Sought: a crystal among 8 crystals that contain mercury with a Fermi velocity of 5.780 ×10⁵ m/s, to within 0.100 ×10⁵ m/s. Calculations use LAK in VASP 6.6.1, one candidate after another. The structures used here had earlier been relaxed with r2SCAN. Known for all candidates is the mean atomic mass, listed here:

| candidate | structure | mean atomic mass (u) |
|---|---|---|
| NaHgBr2 | R-3m | 96 |
| HgCdSe2 | P4/mmm | 118 |
| HgSnTeS | P4/mmm | 120 |
| Hg2Pt | P4/mmm | 199 |
| Hg2Pd | P4/mmm | 169 |
| HgPbTe2 | R-3m | 166 |
| GaHgRe2 | P4/mmm | 161 |
| Hg2SeS | R-3m | 128 |

Earlier results for crystals that contain mercury link mean atomic mass and Fermi velocity: where the mean atomic mass is higher, the Fermi velocity is mostly higher. This rule guides the search. The first candidate is NaHgBr2, and its Fermi velocity comes out as 1.730 ×10⁵ m/s. That is too low, so a crystal with a higher mean atomic mass comes next: GaHgRe2, with 161 u. It gives 4.782 ×10⁵ m/s. Since the value is too low, Hg2Pd follows, with its higher mean atomic mass of 169 u. The result is 7.888 ×10⁵ m/s. Linear estimate from the last two results: a mean atomic mass of about 164 u. The closest remaining candidate is HgPbTe2, at 166 u, giving 6.124 ×10⁵ m/s. After four runs, the search ends without a match. The results and the search rule point to a mean atomic mass between 161 u and 166 u, and none of the remaining untried candidates lies in that range. The closest was HgPbTe2, with 6.124 ×10⁵ m/s.